The question is this. At what pressure does the lattice parameter a of ZnAu (CsCl type) reach 3.167 Å, within 0.009 Å? We answer it with PET-OMat-S calculations in UPET. Calculations can be run at 0, 5, 10 and 15 GPa, and at no other setting.

The first run is at 0 GPa. It gives 3.186 Å.

The current value is too high. It is known that pressure usually shortens the lattice parameters. This points towards 5 GPa, which gives 3.143 Å.

Settings 0 GPa and 5 GPa sit next to each other. Their results lie either side of 3.167 Å. Neither falls within the tolerance. The best available is 0 GPa, at 3.186 Å. Drawing a line between the two results gives about 2.2 GPa.